# Screening nitrogen-doped crystals for a target substitution energy

Using SevenNet-l3i5+D3(BJ) in SevenNet 0.13.0, we calculate the substitution energy of 13 nitrogen-doped crystals one by one until one reaches 4.277 eV within 0.300 eV. Each candidate already has a calculated change in volume per atom, shown in the table.

```
candidate,crystal structure,defect,change in volume (%)
HgO,Pnma,"N-doped, cell of 32 atoms",-1.5
CdO,P4_2/mnm,"N-doped, cell of 32 atoms",-0.1
Y2SiGeO7,Cm,"N-doped, cell of 33 atoms",0.8
SiSn3O8,Cmmm,"N-doped, cell of 24 atoms",1.0
Sn2Se3S,P3m1,"N-doped, cell of 24 atoms",-4.7
BaTiO3,Amm2,"N-doped, cell of 30 atoms",0.2
SiO2,P3_121,"N-doped, cell of 27 atoms",0.5
MgZnO2,R-3m,"N-doped, cell of 32 atoms",-0.2
Ba2SrHf3O9,Cmmm,"N-doped, cell of 30 atoms",0.7
Si2SnC3,Imm2,"N-doped, cell of 30 atoms",-0.8
MgZnGe2O6,R3,"N-doped, cell of 40 atoms",0.7
SnSiO4,Cmmm,"N-doped, cell of 24 atoms",0.2
Y2CS,R-3m,"N-doped, cell of 28 atoms",-0.7
```

The search draws on earlier results for nitrogen-doped crystals, in which the substitution energy is mostly higher where the change in volume per atom is larger.

The first candidate is N-doped Y2SiGeO7, and its substitution energy comes out as 5.360 eV.

Too high. The next candidate, N-doped BaTiO3, has a smaller change in volume per atom (0.2 %) and yields 4.972 eV.

A linear estimate from the last two results suggests a change in volume per atom of about -0.9 %. Among those left, N-doped Si2SnC3 is closest with -0.8 %. Its result is -1.852 eV.

The result falls short of the target. We therefore pick N-doped CdO, whose change in volume per atom is larger at -0.1 %, and obtain 4.011 eV.

This crystal is the one the search looks for, so it ends here.